The task is to find which of 12 films that contain fluorine has an ionisation energy of 3.487 eV, within 0.100 eV. The ionisation energy is computed with PBEsol in GPAW, one candidate at a time.

Earlier calculations give the following values of mean nearest-neighbour distance for the candidates:

| candidate | crystal structure | film | mean nearest-neighbour distance (Å) |
|---|---|---|---|
| AgF(001) | rock salt | 9.8 Å | 2.305 |
| Si3GeF(010) | – | 13 Å, H-capped, F at the surface | 2.089 |
| BaCdAsF(100) | P4/nmm | 13.1 Å | 2.633 |
| TiTl2F6(11-20) | P-3m1 | 5.9 Å | 2.051 |
| KAsF6(11-20) | R-3 | 11.1 Å | 1.897 |
| SnF2(111) | fluorite | 10.0 Å | 2.375 |
| ZrSiN2F2(010) | Fdd2 | 4.9 Å | 1.745 |
| NaBF4(001) | Cmcm | 6.9 Å | 1.554 |
| LuF3(10-10) | P-3m1 | 10.1 Å | 2.192 |
| PbClF(100) | P4/nmm | 8.1 Å | 2.509 |
| Cs2InAgF6(110) | Fm-3m | 6.4 Å | 2.278 |
| SrF2(111) | fluorite | 10.0 Å | 2.482 |

We rely on a trend seen earlier for films that contain fluorine: where the mean nearest-neighbour distance is larger, the ionisation energy is mostly lower. This helps decide which candidate comes next.

The first candidate is NaBF4(001), and its ionisation energy comes out at 9.239 eV. To bring the value down toward the target, we try a larger mean nearest-neighbour distance. BaCdAsF(100), at 2.633 Å, gives 3.555 eV. This is close enough to the target, and the search among the candidates ends here after two runs.